**Selection of crystals that contain zinc by formation energy**

The aim is to identify, among 8 crystals that contain zinc, a crystal whose formation energy is -2.700 eV/atom within 0.080 eV/atom. Calculations with SevenNet-0 in SevenNet are performed on one candidate at a time. Previous calculations have established the volume per atom of each candidate, and these values are summarized in the table.

```
candidate	volume per atom (Å³)
MgZn3O4 (P3m1)	12.36
ZnCdO2 (P-4m2)	14.58
MgZn3S4 (Pm-3m)	17.02
Mg5ZnO6 (P-6m2)	11.42
MgZnO2 (R3m)	12.34
MgTi2ZnO6 (R3)	10.62
ZnBeS2 (R-3m)	14.41
MgZnSiSe4 (C2/m)	24.52
```

Earlier results for crystals that contain zinc show that those with a larger volume per atom mostly have a higher formation energy, and this tendency guides the choice of candidates.

1. The initial candidate, MgZn3S4, gives a value of -0.728 eV/atom.
2. As the result is too high, MgTi2ZnO6 is chosen next, its volume per atom of 10.62 Å³ being smaller. It produces -2.712 eV/atom.

With this value the search is complete, as this crystal meets the requirement.